Choosing among crystals of space group C2/m by their transverse speeds of sound

Among 9 crystals of space group C2/m, we look for one with a transverse speed of sound within 0.080 km/s of 4.108 km/s. Calculations with MACE-MPA-0 in MACE 0.3.16 are run for one candidate at a time.

The following table gives the known mean atomic mass for each candidate.

| candidate | mean atomic mass (u) |
|---|---|
| Pd4SiGe | 88 |
| Zr2Hf4NbN7 | 78 |
| Fe2Ni3 | 58 |
| TiO2 | 27 |
| ZrTaCo4Si4 | 62 |
| Cd4TeSeS2 | 90 |
| ZrNbCo4Si4 | 53 |
| Co2NiPt | 93 |
| Sc2InCu3O6 | 41 |

For crystals of space group C2/m, earlier results show that mean atomic mass and transverse speed of sound mostly move in opposite directions: a higher mean atomic mass usually means a lower transverse speed of sound. The choice follows from this.

Our first choice is ZrTaCo4Si4, and its transverse speed of sound is 3.773 km/s. Since the value is too low, we choose ZrNbCo4Si4, whose mean atomic mass is lower, at 53 u. Its result is 4.138 km/s. No further crystals need to be checked, since this one is within the tolerance of the target.